# ScAlN2 (P3m1): matching a target maximum zone-centre phonon frequency without LO shift through the strain along [11-20] under uniaxial stress

For ScAlN2 (P3m1), we looked for the strain along [11-20] under uniaxial stress at which the maximum zone-centre phonon frequency without LO shift was 673 cm⁻¹, give or take 1 cm⁻¹. We ran PBEsol in VASP 6.6.1 at one setting after another. We could only run calculations at -3.6, -2.4, -1.2 and 0 %, so we limited the search to these settings.

We started at 0 % and got 662 cm⁻¹.

We had started at one end of the range, and the result there was already too low. Because no setting lay further out on that side, the search could only continue in the other direction. The next run used -2.4 % and returned 673 cm⁻¹.

That was close enough, and the search ended here.